Searching crystals of space group Cmmm that contain tungsten for a chosen formation energy

Which of 12 crystals of space group Cmmm that contain tungsten has a formation energy of 0.651 eV/atom, within 0.060 eV/atom? To answer this, we calculate the formation energy with PBE in VASP 6.6.1, one candidate at a time. We begin with what is already known. Earlier calculations provide the volume per atom for every candidate, and these values are collected here.

```
candidate,volume per atom (Å³)
TiWN,12.37
VWSi2Ge2,14.21
WMo3,15.90
AgW,16.85
WMoSi2Ge2,14.53
NbWMo2,16.37
TaWGe4,15.97
RuWO4,11.11
TaWSi4,14.17
NbWSi2Ge2,15.06
TiNbW2O8,11.39
TiW5,16.08
```

The choice is guided by earlier results for crystals of space group Cmmm that contain tungsten. In these, a larger volume per atom mostly comes with a higher formation energy.

Our first choice is TiW5, and its formation energy turns out to be −0.067 eV/atom. As the value falls short of the target, a crystal with a larger volume per atom is chosen next. This is AgW, at 16.85 Å³, and the result is 0.663 eV/atom. With this result the search ends: this crystal is the one that was looked for.